We search 12 crystals of space group Cmcm that contain oxygen for a shear modulus of 10.0 GPa, allowing 2.0 GPa. The candidates are calculated one after another with SevenNet-0, using SevenNet 0.13.0.

We begin from earlier calculations, which give the following formation energy for the candidates.

| candidate | formation energy (eV/atom) |
|---|---|
| MgHf2O5 | -3.360 |
| Sc2SnO5 | -2.867 |
| CdAl2O4 | -2.386 |
| Y3NbO7 | -3.300 |
| Ti2AlO5 | -3.017 |
| LaY2NbO7 | -3.331 |
| TiAl2O5 | -3.057 |
| NaLiH4Cl2O2 | -1.402 |
| Ca4BiSbO | -1.588 |
| Al2SnO5 | -2.468 |
| BaSO4 | -2.274 |
| MgGe2O5 | -1.926 |

Earlier results for crystals of space group Cmcm that contain oxygen show that those with a higher formation energy mostly have a lower shear modulus. This guides the choice.

1. For the first candidate, Sc2SnO5, the calculation gives 55.9 GPa.
2. The value exceeds the target, which points to a crystal with a higher formation energy. Ca4BiSbO has -1.588 eV/atom, and its calculation gives 20.1 GPa.
3. Since the value is too high, we choose NaLiH4Cl2O2, whose formation energy is higher, at -1.402 eV/atom. Its result is 10.3 GPa.

Its value matches the target of 10.0 GPa within the tolerance, and the search stops after three runs.